Here the question is which of 8 crystals of space group P2/c reaches a Debye temperature of 497.16 K within 10.00 K, answered by calculating one candidate at a time with PBEsol in VASP 6.6.1. The volume per atom of each candidate, known from earlier calculations, is listed in the following table.

```
candidate	volume per atom (Å³)
NbAlO4	10.01
ZnWS4	20.39
ZnWSe4	21.88
TaInO4	12.11
YTaO4	12.11
YTaS4	21.06
TaGaO4	10.64
ZnWO4	10.97
```

Earlier results for crystals of space group P2/c show that those with a larger volume per atom mostly have a lower Debye temperature. This trend guided the choice of candidates.

The first candidate is ZnWSe4, with a calculated Debye temperature of 176.65 K. Below target. Next is ZnWO4, chosen for its smaller volume per atom (10.97 Å³), with the result 404.15 K. Since the value is below the target, the next choice is NbAlO4, whose volume per atom is smaller at 10.01 Å³. The result is 657.10 K. The linear estimate based on the last two results is a volume per atom of about 10.62 Å³. Of the candidates not yet calculated, TaGaO4 (10.64 Å³) lies nearest and yields 500.25 K. The search thus ends with this crystal, which meets the target within the tolerance.